We want to find the share of P replaced by C that brings the lattice parameter c of TaP (WC type) to 3.032 Å, with a tolerance of 0.020 Å, using PET-OMAD-S calculations in UPET. We are restricted to the settings 0, 33.3, 66.7 and 100 %, and no other runs can be performed.

The first run, at 33.3 %, gives 3.166 Å. This is too high, and a single run does not tell us which way to go, so we make a second run at 100 %. It gives 2.860 Å. Drawing a straight line through the last two results, we expect the target near 63 %. We therefore run at 66.7 %, the closest setting available, and obtain 3.038 Å. The result is within the tolerance of the target, so we stop here, having made three runs.